Among 10 crystals of space group P4/mmm that contain silver, we searched for one with a c-axis Drude plasma energy of 7.897 eV, within 0.100 eV, calculating one candidate at a time with GPAW at the PBEsol level. From earlier calculations, the volume per atom is available for all candidates. These values are listed below.

\begin{tabular}{lr}
\hline
candidate & volume per atom (Å³) \\
\hline
LiAg & 15.17 \\
AgAu & 16.92 \\
AgPd & 15.51 \\
AgPt & 15.73 \\
AgRh & 15.15 \\
FeAg & 14.29 \\
AgRu3 & 14.15 \\
AgRh3 & 14.39 \\
AgPb & 22.82 \\
Al3Ag & 16.29 \\
\hline
\end{tabular}

The choice among the candidates is guided by earlier results for crystals of space group P4/mmm that contain silver, in which a larger volume per atom mostly came with a higher c-axis Drude plasma energy.

Calculated first, FeAg has a c-axis Drude plasma energy of 6.799 eV. As the result is too low, Al3Ag was taken next because of its larger volume per atom, 16.29 Å³, and it gives 7.897 eV. This crystal is therefore the one that was looked for, and the search ends after two runs.